## Pressure needed for a given lattice parameter c in MoH3F3 (R3m)

At which pressure does the lattice parameter c of MoH3F3 (R3m) reach 4.820 Å, within 0.010 Å? Calculations with rev-vdW-DF2 in VASP answer this. Runs are possible only at 0, 4, 8 and 12 GPa.

The first run, at 8 GPa, gives 4.678 Å. The value so far is too low. We know that pressure usually shortens the lattice parameters. This points to 0 GPa as the next setting. It gives 4.818 Å. This is close enough to the target of 4.820 Å. The search is complete.